Among 13 crystals of space group R-3m, we want one whose formation energy is -0.982 eV/atom, within 0.100 eV/atom. The formation energy is calculated for each candidate in turn, with PBE in ABINIT 10.8.3. For reference, the known values of mean atomic mass are:

```
candidate  mean atomic mass (u)
K5AuSb2                      79
B6P                          14
CdPb3Se4                    131
TiPt                        121
Y2HfB6                       47
Nb5CN4                       53
NbW                         138
Zr2TiB6                      33
ScAgF4                       38
HgPb3Se4                    142
K6CrIrF12                    35
ZnPb3Se4                    125
ScCuF4                       31
```

The choice is guided by earlier results for crystals of space group R-3m, where a higher mean atomic mass usually came with a higher formation energy.

1. The first candidate is ZnPb3Se4, and its formation energy comes out at -0.498 eV/atom.
2. Too high. Next is TiPt, whose mean atomic mass is lower at 121 u, and it gives -0.580 eV/atom.
3. That is too high, so we move to a crystal with a lower mean atomic mass: Nb5CN4, at 53 u. It gives -0.923 eV/atom.

This is the crystal we were looking for, so the search stops after three runs.